Sought: the pressure that brings the bulk modulus of ScB2 (P6/mmm) to 258 GPa, within 4 GPa. Each run uses PBEsol in VASP. The available settings are 0, 5, 10, 15 and 20 GPa. No other setting can be run.

The search begins at 0 GPa, with a result of 201 GPa. Since the first run already used an end setting and fell short, the remaining candidates all lie on one side of it. Of these, 10 GPa was tried next and gave 238 GPa. A linear estimate puts the target at roughly 15.4 GPa, so the next run is at 15 GPa, the closest setting. It gives 256 GPa. That result is within the tolerance, and the search stops after three runs.